**Strain along [1-100] under uniaxial stress as a means of setting the uniaxial stress of La2O3 (P-3m1)**

We determine the strain along [1-100] under uniaxial stress at which the uniaxial stress of La2O3 (P-3m1) reaches −1.5 GPa to within 0.1 GPa, using PBEsol calculations in the unnamed code. The settings considered here are limited to -1.5, -0.75, +0.75 and +1.5 %.

The first calculation, at +1.5 %, gives 1.3 GPa. The result to date is too high. It is established that more stretching needs more tensile stress, so the search continues with −0.75 %, for which a value of −0.7 GPa is obtained.

A linear estimate based on the last two runs places the target near −1.65 %. The closest setting available is −1.5 %, which yields −1.5 GPa. The target is reproduced within the tolerance, and the search terminates at this point.